The aim is to find the biaxial strain in the (10-10) plane at which the volume per atom of MgZn4SeS4 (R3m) reaches 20.831 Å³, to within 0.030 Å³. This is answered with PBEsol calculations in VASP 6.6.1. It should be borne in mind that the workflow permits runs at -0.75, 0, +0.75 and +1.5 % alone.

A first calculation at 0 % returns 20.494 Å³. It is known that stretching a crystal usually gives it more volume. With the present value too low, the search therefore moves to +1.5 %, which returns 20.840 Å³.

With this the target of 20.831 Å³ is met to within tolerance, and no further runs are needed. By interpolation between the calculated points, the value would equal 20.831 Å³ at roughly +1.461 %.